We look for a crystal with a Young's modulus of 68 GPa, within 10 GPa, among 12 crystals of space group Pm-3m. Candidates are calculated one at a time with PBE, using VASP 6.6.1.

From earlier calculations, the volume per atom is already known for each candidate. The values are as follows.

| candidate | volume per atom (Å³) |
|---|---|
| Sr3SnO | 27.80 |
| Sc3TiN4 | 10.96 |
| Ba3PbSe4 | 35.28 |
| Hf3CrN4 | 11.24 |
| Sr3CdF8 | 16.02 |
| Zr4C3N | 12.83 |
| Ag4Br3Cl | 24.21 |
| Ga3InN4 | 10.75 |
| LiCo3C | 10.31 |
| Fe3PdN | 11.49 |
| ScIn3N4 | 12.71 |
| Si | 16.21 |

In earlier results for crystals of space group Pm-3m, the volume per atom and the Young's modulus mostly move in opposite directions, so that a larger volume per atom tends to mean a lower Young's modulus. The candidates are picked with this in mind.

A first calculation for Ag4Br3Cl gives a Young's modulus of 23 GPa. Since the value is too low, the next choice is Si, with a smaller volume per atom of 16.21 Å³. The result is 78 GPa. This is the crystal the search was looking for.